The question is this. At what biaxial strain in the (010) plane does the volume per atom of Ta3NbN4 (Imm2) reach 10.92 Å³, within 0.01 Å³? We answer it with r2SCAN calculations in VASP 6.6.1. We can only run the calculations at -0.5, 0, +0.5 and +1 %.

A first calculation at -0.5 % gives 10.74 Å³.

The current value is too low. It is known that stretching a crystal usually gives it more volume. This points towards 0 %, which gives 10.83 Å³.

From the last two runs, a linear estimate gives roughly +0.50 %. The closest setting we can use is +0.5 %. There the value is 10.92 Å³.

The target is met, so the search finishes.